### Finding the biaxial strain in the (010) plane at which Si3GeO8 (Immm) reaches a chosen band gap

Using the unnamed code and PBEsol, we search for the biaxial strain in the (010) plane at which Si3GeO8 (Immm) reaches a band gap of 2.9 eV within 0.1 eV. Calculations are available only at the following settings: -1.5, 0, +1.5 and +3 %.

To start, we try 0 %, which gives 3.8 eV. Because the result is too high and one run gives no direction, we add a run at +3 %, which yields 2.9 eV. Here the result meets the target within the tolerance, and the search is complete after two runs.